**Target volume per atom for GeSn2C (R3m): search over strain along [1-100] under uniaxial stress**

At which strain along [1-100] under uniaxial stress does the volume per atom of GeSn2C (R3m) come to 21.900 Å³, within 0.010 Å³? Calculations with LDA in SIESTA 5.4.2 are used to answer this. Runs can be performed at -1, 0, +1 and +2 %, and at no other setting.

The search starts at 0 %, with a result of 21.798 Å³. It is known that stretching a crystal usually gives it more volume. As the value was too low, the search moved to +1 %, and the result was 21.894 Å³. The result agrees with the target of 21.900 Å³ within the tolerance, so no further runs were made.